The aim is to find the strain along [0001] under uniaxial stress at which Zn4CdS5 (R3m) has a band gap of 1.655 eV, to within 0.010 eV. Each trial setting is calculated with PBEsol using SIESTA 5.4.2. Runs are available at 0, +0.75, +1.5 and +2.25 % and at no other settings.

The first run, at 0 %, gives 1.782 eV. With the first run at a limit of the range and its value too high, the remaining choices all lie on one side. The run at +0.75 % yields 1.734 eV. Drawing a straight line through the last two points puts the target near +1.98 %. We run the closest available setting, +2.25 %, and obtain 1.625 eV. Fitting a straight line through the last two runs, we expect the target near +1.84 %. The closest setting available is +1.5 %, and there the result is 1.682 eV. The target of 1.655 eV is bracketed by the results of the adjacent settings +1.5 % and +2.25 %, and neither result lies within the tolerance. This ends the search without a match. The best available is +1.5 %, with 1.682 eV, while a straight line between the two results gives about +1.86 % as the setting that would reach the target.